Using PBEsol in GPAW, I searched for the biaxial strain in the (001) plane at which Zr2ZnAl2Ni (C2/m) has a density of states near the Fermi level of 0.63 states/eV per atom, within 0.01 states/eV per atom. Settings other than -3, -2, -1 and 0 % could not be run, so only those values are covered.

First try: 0 %, which gives 0.74 states/eV per atom. With the first run at the end of the range already too high, the search could only move one way. Running -2 % gave 0.67 states/eV per atom. From a linear estimate through the last two runs, the target should be near -3.1 %. The closest available setting, -3 %, gives 0.64 states/eV per atom. Close enough: the result is within tolerance, and three runs were needed in total.

Here are all the runs described above, in the order I made them:

```
strain (%)  DOS within 0.2 eV of the Fermi level (states/eV per atom)
0                                                                0.74
-2                                                               0.67
-3                                                               0.64
```